The aim is to identify which of 10 crystals of space group C2/m has a minimum direct gap of 5.046 eV, within 0.100 eV. The minimum direct gap is calculated for one candidate at a time with LDA (VWN) in FLEUR MaX-R8.1. Prior to these calculations, the structures had been relaxed using r2SCAN+D3(BJ). For guidance, the mean atomic mass of every candidate, known in advance, is tabulated below.

| candidate | mean atomic mass (u) |
|---|---|
| GaSe | 74.3 |
| Sc6Te7Se2 | 88.1 |
| PtSnS4 | 73.7 |
| AlCl3 | 33.3 |
| ZrHf2Se2S4 | 81.6 |
| AlSe | 53.0 |
| Cd3Bi2S2Cl8 | 73.5 |
| YCl3 | 48.8 |
| BiI | 167.9 |
| Hg3Bi2S2Cl8 | 91.2 |

For crystals of space group C2/m, earlier results indicate that the minimum direct gap is mostly smaller where the mean atomic mass is higher. The candidates are chosen on this basis. Starting with AlSe, a value of 1.947 eV was obtained. To bring the value up, the next pick had a lower mean atomic mass. It was AlCl3, whose mean atomic mass was 33.3 u, and the result was 5.023 eV. This crystal reproduces 5.046 eV within the tolerance and is therefore the one that was looked for.